### Search over biaxial strain in the (001) plane for a target band gap of Ga3AlN4 (Cm)

Wanted is the biaxial strain in the (001) plane at which the band gap of Ga3AlN4 (Cm) comes to 3.83 eV, give or take 0.02 eV. The answer comes from calculations with PBE0@PBE in GPAW. The structures were not relaxed with the method used here. They were relaxed with PBE first. The available settings are limited to 0, +1, +2 and +3 %.

The search starts at 0 %. The result is 3.95 eV.
The first run used a setting at one end of the range. Its value was too high. Only settings on one side remain. The next run uses +2 %. It gives 3.67 eV.
Joined by a straight line, the last two runs reach the target at about +0.9 %. So the next run is at +1 %, the nearest setting available. It gives 3.83 eV.
This is within the tolerance of the target. The search ends with three runs in total.

Below is every run from this search, earliest first.

```
strain (%)  band gap (eV)
0                    3.95
2                    3.67
1                    3.83
```